The aim is to find the thickness of a hydrogen-capped film with (110) faces at which C (diamond) has a band gap of 3.00 eV, within 0.03 eV. Each run is an HSE06@PBE calculation in GPAW. Before these calculations, all structures were relaxed with r2SCAN. No settings other than 3.8, 5, 6.3 and 7.5 Å can be run.

The first run, at 3.8 Å, gives 3.58 eV. Because the first run sat at the edge of the range and its value was too high, the search can only move in one direction. 5 Å is next and yields 3.19 eV. Moving further the same way, to 6.3 Å, gives 3.01 eV. That meets the target of 3.00 eV. Search complete.

All runs from the text above, in order of execution, are collected in the table below.

| thickness (Å) | band gap (eV) |
|---|---|
| 3.8 | 3.58 |
| 5 | 3.19 |
| 6.3 | 3.01 |